Adjusting share of Ge replaced by Si to reach a chosen mean nearest-neighbour distance in Ge2CO2 (I-4m2)

Aim of this series: the share of Ge replaced by Si giving Ge2CO2 (I-4m2) a mean nearest-neighbour distance of 1.740 Å within 0.004 Å, found from runs with PBE+D3(BJ) in VASP. Settings available for the runs: 0, 25, 50, 75 and 100 %. Nothing in between could be run.

The series began at 100 %, with a result of 1.718 Å. The result of the first run, made at an end of the range of settings, was too low. That left only the settings on one side. 50 % was tried next and gave 1.739 Å. The result lay within the tolerance, so the search stopped there.